Matching a wanted band gap within crystals that contain hydrogen

The target is a band gap of 5.8 eV, within 0.2 eV. The candidates are 16 crystals that contain hydrogen. Each is calculated in turn with HSE06 in Quantum ESPRESSO. The geometry of each crystal was first relaxed with PBEsol. The mean atomic mass is known for all candidates. The table gives it.

| candidate | structure | mean atomic mass (u) |
|---|---|---|
| ZnCdB4H16 | Cmm2 | 10.8 |
| CaCdB4H16 | Cmm2 | 9.6 |
| Ba2HN | P-3m1 | 72.4 |
| KHS | Pmc2_1 | 24.1 |
| SrCaH4 | P4/mmm | 22.0 |
| MnCdB4H16 | Cmm2 | 10.3 |
| MgCdB4H16 | Cmm2 | 8.9 |
| Ba4Sr2H3N3 | C2/m | 64.1 |
| AgHF2 | R-3m | 36.7 |
| BaH2 | P6_3/mmc | 46.4 |
| BaSr5H3N3 | P31m | 51.7 |
| Sr2RuH6 | Fm-3m | 31.4 |
| CaH2 | Pnma | 14.0 |
| K3NaH4S4 | P1 | 22.7 |
| K2HF | P4/mmm | 24.6 |
| SrH2 | fluorite | 29.9 |

We limit the rule to crystals that contain hydrogen. For these, earlier results show that a higher mean atomic mass mostly means a smaller band gap. The next candidate is chosen accordingly.

First candidate: CaH2, with a band gap of 4.1 eV. This is too low. So a crystal with a lower mean atomic mass comes next. That is MgCdB4H16, with a mean atomic mass of 8.9 u. It gives 5.8 eV. That is the crystal we wanted. The search took two runs.